## Search over thickness of a film with (11-20) faces for a target mean nearest-neighbour distance in GaCuO2 (R-3m)

At which thickness of a film with (11-20) faces does the mean nearest-neighbour distance of GaCuO2 (R-3m) come to 1.8548 Å, within 0.0010 Å? We answer this with calculations using r2SCAN+D4 in the unnamed plane-wave code. We restrict the calculations to the settings 4.5, 5.9, 7.4 and 8.9 Å, since the setup admits no others.

At 8.9 Å, the first calculation yields 1.8586 Å. The value from the first run is too high. That run used an extreme setting, so the search moves to the one side left open and tries 5.9 Å. The result is 1.8486 Å. With the target bracketed by 5.9 Å and 8.9 Å, we test 7.4 Å in between and find 1.8554 Å. This lies within the tolerance, and the search ends after three runs.